At which pressure does the band gap of Sc2Ge2Te5 (P-3m1) reach 0.48 eV, within 0.04 eV? We answer this with GLLB-SC calculations in GPAW. Before these calculations, the structures were relaxed with rev-vdW-DF2. The settings available for the runs are 0, 2, 4, 6 and 8 GPa, and no others.

At 0 GPa, the first result is 1.15 eV. The value from the first run, made at the extreme setting, is too high. With only one direction left, we take 2 GPa next. The result is 0.88 eV. The last step went the right way but not far enough, so we go further, to 4 GPa. It gives 0.66 eV. Following a straight line through the two latest results, the target should lie near 5.6 GPa. The run at 6 GPa, the nearest setting, gives 0.46 eV. That result is close enough to the target of 0.48 eV, and we stop after four runs.